At what share of Sc replaced by Al does the density of states near the Fermi level of ScRu (CsCl type) come to 0.860 states/eV per atom, within 0.005 states/eV per atom? To answer this, we ran calculations with PBE in VASP 6.6.1 at a sequence of settings. Our runs are restricted to 0, 33.3, 66.7 and 100 %, which means any answer must come from among these points.

We began at 100 % and obtained 0.755 states/eV per atom. Since the first result was too low and had come from a setting at the edge of the range, every remaining candidate lay on a single side of it. The search moved to 33.3 %, and this run gave 0.862 states/eV per atom. Since this is within the tolerance, the search was complete.